Which of 10 crystals of space group P-6m2 that contain ruthenium has a shear modulus of 139.6 GPa, to within 3.0 GPa? Candidates are calculated one after another with PET-MAD-S 1.6 in UPET 0.3.1. For each candidate, the formation energy is available from earlier work and appears in the table below.

| candidate | formation energy (eV/atom) |
|---|---|
| PtRu9 | 0.008 |
| TiRuWC | -0.415 |
| RuMoGe | -0.081 |
| ZrNbRuC | -0.503 |
| HfRuWC | -0.303 |
| NbRuMoC | -0.201 |
| NbRuGe | -0.402 |
| NbVRuC | -0.400 |
| VRuGe | -0.232 |
| RhRu3 | 0.002 |

Among crystals of space group P-6m2 that contain ruthenium, earlier results indicate that a higher formation energy mostly goes with a higher shear modulus. The choice of candidates follows this trend.

For the first candidate, NbVRuC, the calculation yields 72.3 GPa.

With the value too low, RhRu3 is chosen next for its higher formation energy of 0.002 eV/atom. The calculation returns 139.0 GPa.

The deviation from the target is within the tolerance, which identifies this crystal as the one sought.